For HgSn2Pb2Te5 (P4mm), we need the biaxial strain in the (001) plane at which its volume per atom comes to 32.62 Å³ within 0.10 Å³. We find it with r2SCAN runs in VASP. Any run has to use one of -1, 0, +1 and +2 %.

Starting at 0 %, the calculation yields 31.76 Å³.

Next comes +2 %, chosen because stretching a crystal usually gives it more volume and the value so far is too low. This run gives 32.92 Å³.

The target lies between the results at 0 % and +2 %, so the next run is at +1 %. It gives 32.33 Å³.

Since 32.62 Å³ falls between the results for the neighbouring settings +1 % and +2 %, and neither is within the tolerance, the search stops here. The nearer result is that of +1 %, 32.33 Å³. A straight line between the two reaches the target at roughly +1.5 %.